Using MACE-MPA-0 in MACE 0.3.16, the volume per atom of Ti2PdIrSi4 (Pm) is calculated at several values of the biaxial strain in the (001) plane until it comes to 14.202 Å³, within 0.030 Å³. The calculations are limited to -3, -1.5, 0, +1.5 and +3 %, and no other settings are possible.

At -3 % the result is 13.953 Å³.
So far the result is too low. From physics we know that stretching a crystal usually gives it more volume. Following that, the next run is at 0 %, which gives 14.182 Å³.
The result falls within the tolerance. No further runs are needed.